Which of 12 films with (10-10) faces that contain oxygen has an ionisation energy of 6.0 eV, within 0.1 eV? We answer this by calculating candidates one by one with PBE in VASP.

Earlier calculations give the band gap for every candidate, as listed in the following table.

| candidate | crystal structure | film | band gap (eV) |
|---|---|---|---|
| MgO(10-10) | P6_3/mmc | 12.2 Å | 3.03 |
| AlInCu2O4(10-10) | P-3m1 | 13.5 Å | 0.35 |
| HfSiO4(10-10) | P6_3mc | 5.1 Å | 4.53 |
| NaInO2(10-10) | R-3m | 5.7 Å | 0.69 |
| Ce2ZrO6(10-10) | P-3m1 | 13.2 Å | 1.75 |
| KAlMo2O8(10-10) | P-3m1 | 9.7 Å | 0.57 |
| MgCd2O3(10-10) | P-3m1 | 5.6 Å | 0.71 |
| LaCuO2(10-10) | R-3m | 6.7 Å | 0.20 |
| Zn3S2O(10-10) | – | 10 Å, O at the surface | 1.60 |
| AlAuO2(10-10) | P6_3/mmc | 7.6 Å | 0.23 |
| Zn3CdO4(10-10) | – | 11 Å, Cd at the surface | 0.37 |
| HfGeO4(10-10) | P6_3mc | 5.2 Å | 1.04 |

Earlier results for films with (10-10) faces that contain oxygen show that those with a larger band gap mostly have a higher ionisation energy. This guides the choice of the next candidate.

A first calculation for KAlMo2O8(10-10) yields an ionisation energy of 6.3 eV. The result is too high. Following the rule of thumb, we pick LaCuO2(10-10), which has a smaller band gap of 0.20 eV, and obtain 4.1 eV. The last two results, taken along a straight line, point to a band gap of about 0.52 eV. Among those left, Zn3CdO4(10-10) with 0.37 eV is nearest, and it gives 5.0 eV. Here the search comes to an end without success. According to the guiding rule and the values computed so far, the wanted crystal should have a band gap from 0.37 eV to 0.57 eV, but no untried candidate lies in that range. The nearest result was that of KAlMo2O8(10-10), 6.3 eV.